### Finding the thickness of a film with (100) faces that gives Zr2Ti2NbN5 (C2/m) the wanted density of states near the Fermi level

The question here is at which thickness of a film with (100) faces the density of states near the Fermi level of Zr2Ti2NbN5 (C2/m) reaches 0.415 states/eV per atom, within 0.007 states/eV per atom. I answer it with calculations using PBE in Quantum ESPRESSO 7.5. Runs are possible only at the following settings: 4.5, 9.1, 13.6 and 18.2 Å.

First run: at 4.5 Å, the value is 0.565 states/eV per atom. The starting point was the extreme setting, and the value it produced was too high. Because no setting lies further out, the remaining candidates are all on one side. Running 13.6 Å gives 0.480 states/eV per atom. That moved toward the target without reaching it. Going further, to 18.2 Å, gives 0.415 states/eV per atom. With this result inside the tolerance, the search is complete after three runs.

Below is the full list of these runs, in the order in which they were run.

```
thickness (Å)	DOS within 0.2 eV of the Fermi level (states/eV per atom)
4.5	0.565
13.6	0.480
18.2	0.415
```